Which of 8 films with (11-20) faces has a surface energy of 0.52 J/m², within 0.01 J/m²? The surface energy is calculated for one candidate at a time, with CHGNet 0.3.0+D3(BJ) in the chgnet package. Earlier calculations give the mean nearest-neighbour distance of each candidate. The table below lists them.

```
candidate         crystal structure    film  mean nearest-neighbour distance (Å)
Al2GaAsP2(11-20)               P3m1   7.9 Å                                 2.34
Ga3AlAs4(11-20)                P3m1  10.1 Å                                 2.43
K2BrCl(11-20)                  R-3m   6.9 Å                                 3.13
MgZnTe2(11-20)                  R3m   8.8 Å                                 2.63
LiAgCl2(11-20)                  R3m   4.0 Å                                 2.43
InP(11-20)                 wurtzite   4.1 Å                                 2.47
Zn2SeS(11-20)                   R3m   7.9 Å                                 2.33
MgZnO2(11-20)                  R-3m   4.6 Å                                 2.03
```

In films with (11-20) faces, the mean nearest-neighbour distance and the surface energy mostly move in opposite directions, as earlier results show. Those with a larger mean nearest-neighbour distance thus tend to have a lower surface energy. This guided the search. The search starts with Zn2SeS(11-20). The result is 0.55 J/m². This lies above the target. A larger mean nearest-neighbour distance is needed. Al2GaAsP2(11-20) has 2.34 Å and gives 0.70 J/m². The value for Al2GaAsP2(11-20) moved away from the target, against expectation. The mean nearest-neighbour distance is therefore not the whole story. The search goes on. We are above the target, so a crystal with a larger mean nearest-neighbour distance comes next. For Ga3AlAs4(11-20), with 2.43 Å, the value is 0.52 J/m². This crystal is therefore the one sought.